Which of 10 crystals that contain scandium has a minimum direct gap of 1.4 eV, within 0.1 eV? We calculate minimum direct gap for one candidate at a time, at the PBEsol level with the unnamed plane-wave code.

From earlier calculations, the formation energy of every candidate is already known and is given in the following table.

```
candidate            formation energy (eV/atom)
Sc3AgAs2Se2 (P-4m2)                      -0.874
ScAl2GaO6 (I-42m)                        -2.631
Sc2Ga2InN5 (C2/m)                        -0.798
ScVO4 (I4_1/amd)                         -2.953
CuScO2 (R-3m)                            -2.414
ScInN2 (Pmn2_1)                          -0.842
LuScF6 (P2/m)                            -3.914
LaScO3 (R-3c)                            -3.584
LaY2ScO6 (P3m1)                          -3.484
LaScO3 (P-6m2)                           -3.251
```

For crystals that contain scandium, earlier results show that a higher formation energy mostly goes with a smaller minimum direct gap. This trend guides the choice of the next candidate.

1. The first candidate, LaScO3 (R-3c), gives a minimum direct gap of 4.1 eV.
2. Next is Sc3AgAs2Se2, whose formation energy of -0.874 eV/atom is higher. Its result is 1.4 eV.

This crystal is the one sought, and the search ends after two runs.